Calculations with PBEsol in the unnamed code were used to find the share of As replaced by P giving GaAlAs2 (Cm) a formation energy of −0.489 eV/atom, within 0.006 eV/atom. Only the settings 0, 33.3, 50, 83.3 and 100 % were available for the runs.

The run at 83.3 % came first and gave −0.471 eV/atom. The result exceeded the target, but a single run gave no direction. A second run at 100 % gave −0.491 eV/atom. The result fell within the tolerance, and no further runs were needed.